Which volume per atom brings the pressure of HgTe (zinc blende) to 7.0 GPa, within 0.2 GPa, can be answered with PBE0 calculations in the unnamed plane-wave code, and that is what was done here. Keep in mind that the available settings are limited to 31.223, 31.887, 32.55 and 33.215 Å³.

Starting at 32.55 Å³, the calculation yields 4.3 GPa. The value so far is too low, and since a smaller volume means a higher pressure, the next setting to try is 31.887 Å³, which gives 5.7 GPa. A straight line through the last two runs reaches the target at about 31.27 Å³. The nearest available setting is 31.223 Å³, which gives 7.1 GPa. That falls within the tolerance, so no further runs are needed.